## Matching a set maximum atomic spin moment within crystals that contain manganese

Among 11 crystals that contain manganese, a maximum atomic spin moment of 1.05 μB (tolerance 0.06 μB) is sought. Each candidate is calculated in turn with PBE using GPAW.

Candidates and their volume per atom, from prior calculations:

```
candidate	volume per atom (Å³)
MnSi (P2_13)	11.6
NaLiMn2S4 (Pmm2)	17.6
MnCoS (half-Heusler)	13.5
MnSn2 (I4/mcm)	19.7
MnAuAs (P4/nmm)	18.0
MnPdPtRu (Pmmm)	14.4
MnGe (P2_13)	13.5
MnCoCuPb (F-43m)	15.1
MnFeNiPd (Pmmm)	13.1
Mn3ZnC (Pm-3m)	11.6
MnFe2Co3 (Cmmm)	11.7
```

Earlier results for crystals that contain manganese show that those with a larger volume per atom mostly have a larger maximum atomic spin moment. This guides the choice. The search starts with MnPdPtRu, which gives 3.23 μB. The value is above the target, so MnSi comes next. Its volume per atom, 11.6 Å³, is smaller, and its result is 1.01 μB. The target value 1.05 μB is met by this crystal, and the search stops.